**The pressure at which HgF (I4/mmm) attains a given minimum direct gap**

Which pressure brings the minimum direct gap of HgF (I4/mmm) to 4.19 eV, within 0.01 eV, was established by successive G0W0@r2SCAN calculations with VASP 6.6.1. The atomic positions and cell shapes had been optimized beforehand with HSE06+D3. Calculations are available only at 0, 0.5, 1 and 1.5 GPa, so the search is confined to these settings.

The value obtained at 0 GPa, the starting point, is 4.27 eV. With the first run placed at one end of the range of settings and its result too high, the remaining candidates all lay on one side, and the following run, at 1 GPa, gave 4.15 eV.

A straight line through the last two results reaches the target at about 0.67 GPa. The nearest available setting is 0.5 GPa, which gives 4.21 eV. Between 0.5 GPa and 1 GPa, two adjacent settings among those available, the result passes through the target of 4.19 eV without either one falling within the tolerance. Of these, 0.5 GPa is closer, at 4.21 eV, and linear interpolation suggests the target would be met at about 0.67 GPa.